# Picking one of the crystals that contain bismuth by its band gap

Which crystal should we pick? The candidates are 14 crystals that contain bismuth. The goal is a band gap of 4.52 eV, within 0.10 eV. We compute the band gap of each candidate separately, with PBE0 in VASP. All structures had already been relaxed with PBE+D3(BJ). The calculations here used those structures. Each candidate's mean atomic mass is known in advance. The table gives it:

```
candidate   structure  mean atomic mass (u)
Bi4Se5S            Pm                 126.3
Bi3SbS6           R3m                  94.1
BiF5             I4/m                  50.7
InBiTeSe2         R3m                 121.9
Bi3SbTe6          R3m                 151.4
Bi4Se3S3         P2/m                 116.9
TaBiC2            R3m                 103.5
BiAsF10          P4/m                  39.5
VBiC2             R3m                  71.0
Bi2Te3           R-3m                 160.2
Bi4Se3SI4          Pm                 134.4
BiSbTe2Se         R3m                 133.0
InBi3Se3S3        R3m                 107.5
Bi4Te3S3          R3m                 131.5
```

Among crystals that contain bismuth, a higher mean atomic mass mostly goes with a smaller band gap. This guides our choice.

1. We begin with Bi4Se3SI4. Its calculated band gap is 2.75 eV.
2. To bring the value up, the next candidate has a lower mean atomic mass: Bi3SbS6 (94.1 u). The result is 1.50 eV.
3. The value for Bi3SbS6 went the wrong way. A rule of thumb is only a tendency. Clearly the mean atomic mass is not the whole story. We keep searching. With the result below the target, the search moved to BiAsF10, whose mean atomic mass is lower at 39.5 u, and obtained 4.90 eV.
4. Draw a straight line through the last two results. It puts the target at a mean atomic mass of about 45.6 u. Of the candidates left, BiF5 comes nearest, at 50.7 u. It gives 4.57 eV.

This crystal is the one we were looking for.